Calculations with PBEsol, run in VASP, are used here to find the pressure that brings the lattice parameter a of YAl5N6 (P-3m1) to 2.952 Å within 0.002 Å. Here the choice is restricted: a run can be set up at 0, 4, 8 and 12 GPa, but nowhere else.

Starting at 0 GPa, the calculation gives 2.967 Å. The result so far is too high, and physics points the way: pressure usually shortens the lattice parameters. Moving accordingly to 8 GPa gives 2.935 Å. The last two points, joined by a straight line, suggest about 3.8 GPa. Taking the nearest setting, 4 GPa, the result is 2.951 Å. Close enough: the search is complete.